This brief looks for the thickness of a film with (001) faces at which Na3SbS4 (I-43m) has an ionisation energy of 6.165 eV, to within 0.010 eV. The calculations use LDA and are run with CP2K. Before these calculations, all structures were relaxed with r2SCAN. For reference, the available settings are 7.1, 10.7, 14.2 and 17.8 Å, and no others.

Starting at 10.7 Å, the calculation gives 6.228 eV. Since the result is too high and the direction is not yet known, the next run is at 14.2 Å. It yields 6.194 eV. Continuing in the same direction, the next run is at 17.8 Å, with a result of 6.168 eV. That is close enough to the target of 6.165 eV, and the search stops here.